At which pressure does the mean nearest-neighbour distance of HfNiSi (half-Heusler) come to 2.468 Å within 0.002 Å? This was determined from a series of PBEsol calculations performed with VASP. Runs are available at 0, 2, 4 and 8 GPa and at no other settings.

Starting at 4 GPa, we obtain 2.458 Å. The current value is too low. As pressure usually brings the atoms closer together, the appropriate next setting is 2 GPa, and this yields 2.467 Å. This lies within the tolerance, and the search ends here.